A target Young's modulus among crystals that contain lithium

The aim was to find, among 14 crystals that contain lithium, one whose Young's modulus is 243.24 GPa to within 8.00 GPa, calculating candidates one after another with MACE-MPA-0+D3(BJ) in MACE 0.3.16.

Earlier calculations provide the formation energy for the candidates, as summarised in the table.

```
candidate         formation energy (eV/atom)
LiGa2AgSe4 (I-4)                       −0.68
Li2GeS3 (Cmc2_1)                       −1.00
Li4TaNb3O12 (R3)                       −2.74
Li2SnTeO6 (R3)                         −1.81
Li3NbTe3Se (R3m)                       −0.68
Li2ReCl6 (R-3)                         −1.37
LiSbSe2 (Cm)                           −0.68
Li2AgCl3 (Immm)                        −1.53
LiAsBr4 (C2/m)                         −1.08
LiAgS (Cmcm)                           −0.69
LiBiBr4 (C2/m)                         −1.29
KLiTa2O6 (Cmmm)                        −2.82
Li2HfTeO6 (R3)                         −2.40
LiBiO3 (R-3c)                          −1.43
```

For crystals that contain lithium, earlier results show a lower Young's modulus mostly where the formation energy is higher, so this trend guides the search.

We started with Li2ReCl6, which gives 19.92 GPa.

The value is below the target, and the next candidate therefore has a lower formation energy. For KLiTa2O6, with −2.82 eV/atom, the result is 245.34 GPa.

The result falls within the tolerance, so this is the crystal the search was looking for.